# A search for ionisation energy among films that contain silicon

The aim is to find, among 15 films that contain silicon, one with an ionisation energy of 5.2 eV, give or take 0.1 eV. Candidates are calculated one by one with LDA in VASP. Structure relaxation was done separately, with PBE, ahead of the calculations reported here. Each candidate's band gap is available from earlier work, summarised here:

| candidate | crystal structure | film | band gap (eV) |
|---|---|---|---|
| Y2Si2O7(110) | C2/m | 16.3 Å | 4.080 |
| SiPb(11-20) | wurtzite | 4.4 Å | 0.409 |
| MgSiO3(11-20) | R3c | 7.3 Å | 3.434 |
| SiO2(100) | P4_32_12 | 7.6 Å | 5.372 |
| Si2GeC(100) | Pmn2_1 | 8.6 Å | 0.360 |
| SiGe5(100) | I-4m2 | 8.1 Å, H-capped | 0.899 |
| ZrSiO4(001) | I4_1/a | 8.0 Å | 3.995 |
| Si4GeSn(010) | Imm2 | 8.1 Å, H-capped | 0.801 |
| Si2SO3(0001) | – | 7 Å, S at the surface | 2.629 |
| SiC(110) | zinc blende | 12.4 Å, H-capped | 1.753 |
| K2SiBrF5(110) | – | 12 Å, Br at the surface | 1.410 |
| Si2Sn(11-20) | P-3m1 | 8.3 Å, H-capped | 1.163 |
| SiGe2Sn(001) | C2/m | 14.2 Å, H-capped | 0.348 |
| SiGe(11-20) | P3m1 | 4.0 Å, H-capped | 2.039 |
| SnSiO4(110) | C222_1 | 15.8 Å | 2.406 |

For films that contain silicon, earlier data suggest the band gap and the ionisation energy mostly rise together: a larger band gap usually means a higher ionisation energy. This steers the search. Candidate one is Si2Sn(11-20), and it gives 4.8 eV. Too low, so the next pick has a larger band gap. That is K2SiBrF5(110), at 1.410 eV, and it comes out at 4.3 eV. The result for K2SiBrF5(110) moved away from the target, against the rule of thumb, so band gap is not all that counts. The search goes on. Since the value falls short, we turn to SnSiO4(110), with a larger band gap of 2.406 eV. The result is 8.6 eV. Using a linear estimate, a band gap of about 1.618 eV should hit the target. The best match left is SiC(110), with 1.753 eV, and its result is 5.2 eV. This crystal meets the target, so the search is done.